We now seek, among 12 crystals of space group Cmm2 that contain carbon, a crystal with a formation energy of -0.222 eV/atom, allowing 0.030 eV/atom. The formation energy is obtained with PBE in GPAW for one candidate after another.

We begin from the volume per atom of the candidates, available from earlier calculations and listed below.

```
candidate,volume per atom (Å³)
Hf2NbMoC4,12.1
NbW2MoC4,10.7
Si3Ge2SnC2,16.7
HfSi3Ge2C2,16.5
TaSi3Ge2C2,15.9
Si3Ge2PbC2,17.4
Zn3Cd3Se2C2,19.1
Ti2NbMoC4,10.9
Zn3Cd3Te2C2,20.6
Si3Ge2C3,13.6
Zn3Cd3C2S2,18.0
Ta2NbMoC4,11.3
```

The choice is guided by what earlier results show for crystals of space group Cmm2 that contain carbon: a larger volume per atom usually comes with a higher formation energy.

1. For Si3Ge2PbC2, the first candidate, the calculation gives a formation energy of 0.455 eV/atom.
2. Too high. Following the rule of thumb, we choose NbW2MoC4, whose volume per atom of 10.7 Å³ is smaller, and find -0.209 eV/atom.

This crystal is therefore the one we were looking for.